We want to know at which biaxial strain in its plane the band gap of As2Te3 (single layer) comes to 0.527 eV, allowing a deviation of 0.007 eV. Calculations with PBEsol in VASP 6.6.1 give the answer. The runs can only be made at the following settings: -0.8, 0, +0.8 and +1.6 %.

The first run, at 0 %, gives 0.584 eV. This is too high, and a single run does not show which way to go. So a second run is made at +0.8 %. It gives 0.547 eV. A straight line through the last two runs reaches the target at about +1.23 %. The nearest available setting is +1.6 %, which gives 0.510 eV. Neither +0.8 % nor +1.6 % gives a result within the tolerance, although 0.527 eV lies between their results and no setting exists between them. Of the two, +1.6 % is closer, with 0.510 eV. If we draw a straight line between the two results, it meets the target at about +1.23 %.